We search 10 crystals of space group R-3 for one with an elastic constant C11 of 344 GPa to within 9 GPa, running PBEsol calculations in VASP 6.6.1 one candidate at a time. For each candidate, the formation energy is known from earlier calculations and appears below.

```
candidate	formation energy (eV/atom)
La2ZrPbO6	-2.975
Y2ScAlO6	-3.508
AgPO3	-1.462
MgTiS3	-1.331
CaMgC2O6	-2.257
CsBrF6	-1.633
Na2WSnO6	-2.024
MgTiSe3	-1.091
MgTiO3	-3.079
La2SnPbO6	-2.466
```

Earlier results for crystals of space group R-3 show that those with a higher formation energy mostly have a lower elastic constant C11. We use this to guide the choice. The first candidate is MgTiO3, with an elastic constant C11 of 331 GPa. The value falls short, so we look for a lower formation energy. Y2ScAlO6 has −3.508 eV/atom and gives 338 GPa. With this result within the tolerance, we have found our crystal after two runs in total.